Adjusting thickness of a hydrogen-capped film with (11-20) faces to reach a set minimum direct gap for Ge (P6_3/mmc)

This report covers a search for the thickness of a hydrogen-capped film with (11-20) faces that gives Ge (P6_3/mmc) a minimum direct gap of 3.25 eV within 0.10 eV, based on SCAN calculations in VASP 6.6.1. The crystal structures were relaxed with PBE beforehand. Only 4.1, 8.1, 12.2 and 16.2 Å are available as settings for the runs.

Starting at 12.2 Å, the result is 1.03 eV. Below target. A run at 16.2 Å is added to determine the direction and returns 0.69 eV. The value moved away from the target, so 8.1 Å, on the opposite side, is run next. Result: 1.71 eV. Not far enough yet. At 4.1 Å, further along, the value is 3.24 eV. This agrees with the target within tolerance, which ends the search.